Which of 9 crystals of space group F-43m reaches a band gap of 4.0 eV, within 0.2 eV? To answer this, I computed the band gap of one candidate at a time with HSE06 in the unnamed plane-wave code. All calculations start from structures that I relaxed previously with PBEsol.

For all candidates the mean atomic mass is available beforehand. I list it in the following table.

| candidate | mean atomic mass (u) |
|---|---|
| LiAlCo4Se8 | 64.39 |
| KEuHfWO6 | 64.94 |
| TiNi4GeO8 | 34.52 |
| TiNi4SnO8 | 37.81 |
| BaSrFeBiO6 | 58.58 |
| ZrSiO4 | 30.55 |
| BaSrZrHfO6 | 59.07 |
| TiSiO4 | 23.32 |
| MnAlFeNi | 49.11 |

For crystals of space group F-43m, previous results indicate that the band gap is mostly smaller when the mean atomic mass is higher. This guided my selection. I started the search with BaSrFeBiO6, whose band gap came out as 0.0 eV. The value falls short of the target. I therefore chose a candidate with a lower mean atomic mass, namely TiNi4GeO8 (34.52 u), and obtained 3.7 eV. Drawing a straight line through the two most recent points, I expect the target at a mean atomic mass of roughly 32.57 u. I therefore calculated ZrSiO4, whose mean atomic mass of 30.55 u is the closest left, and obtained 6.4 eV. After three runs, the search ends without a match. The results so far, together with the rule that guided the search, place the wanted crystal at a mean atomic mass between 30.55 u and 34.52 u, yet none of the untried candidates falls in that interval. The closest value I obtained was 3.7 eV, for TiNi4GeO8.